**Finding the strain along [001] under uniaxial stress at which YSc2AlN4 (I4/mmm) reaches a target mean nearest-neighbour distance**

Target: a mean nearest-neighbour distance of 2.15 Å ± 0.01 Å for YSc2AlN4 (I4/mmm). Runs with PBE in Quantum ESPRESSO vary the strain along [001] under uniaxial stress until the target is met. Runs are possible only at -3.6, -2.4, -1.2 and 0 %.

Starting at -1.2 %, the calculation returns 2.13 Å.

With the value too low, the search turns to 0 %, because stretching a crystal usually moves its atoms apart. The run gives 2.15 Å. With this result inside the tolerance, the search ends. It takes two runs in all.